Choosing the biaxial strain in the (10-10) plane that gives ZnS (wurtzite) a target band gap

We search for the biaxial strain in the (10-10) plane that gives ZnS (wurtzite) a band gap of 2.690 eV within 0.020 eV. The band gap is calculated with revPBE+D3 in SIESTA. Only the settings -1, 0, +1 and +2 % are available for calculation.

Run 1 is at 0 % and gives 2.647 eV. The value lies too low. To find which way to go, the next run is at -1 %, and it gives 2.690 eV. The target is met within the tolerance. The search ends with this run.